This section determines the biaxial strain in the (001) plane at which SiGeO4 (I4_1md) has an in-plane stress of 10.7 GPa, to within 1.0 GPa, using rigid-ion Morse calculations in LAMMPS 22 Jul 2025. I could run the calculations only at the following settings: -3, -1.5, +1.5 and +3 %.

I began at +1.5 %, which gave 6.1 GPa. The last result was too low, and because more stretching needs more tensile stress, the following run used +3 %. It returned 10.9 GPa. This is within the tolerance, so the search ended there after two runs. Interpolating between the runs, exactly 10.7 GPa would be reached at about +2.94 %.